## Matching a target formation energy within crystals of space group I-4m2

Which of 15 crystals of space group I-4m2 has a formation energy of −2.8938 eV/atom, within 0.1000 eV/atom? You calculate the formation energy for one candidate at a time with PBEsol in ABINIT. For each candidate you already know the mean atomic mass, as listed here.

| candidate | mean atomic mass (u) |
|---|---|
| Ga3SbAs2 | 80.1 |
| TiNbO4 | 34.1 |
| Cu2AgBr3 | 79.1 |
| HfGeO4 | 52.5 |
| GeBi2S4 | 88.4 |
| Al2InSb2As | 81.2 |
| Cu2AgCl3 | 56.9 |
| In2BP3 | 55.6 |
| Mg2Zn3O5 | 32.5 |
| HfGe2SnO8 | 47.5 |
| Y2VPO8 | 32.3 |
| Cu2AgI3 | 102.6 |
| SrGaCuP2 | 56.6 |
| GeBi2Te4 | 143.0 |
| Ga2BAsP2 | 47.9 |

For crystals of space group I-4m2, previous calculations show that mean atomic mass and formation energy mostly rise together. A higher mean atomic mass thus points to a higher formation energy, and we choose accordingly. For Cu2AgBr3, the first candidate, you obtain −0.3358 eV/atom. Too high, so you choose Y2VPO8, whose mean atomic mass is lower at 32.3 u. The calculation gives −3.1168 eV/atom. A linear estimate from the last two results points to a mean atomic mass near 36.1 u. The closest remaining candidate is TiNbO4 (34.1 u), which yields −2.8502 eV/atom. That matches the target of −2.8938 eV/atom, and the search ends after three runs.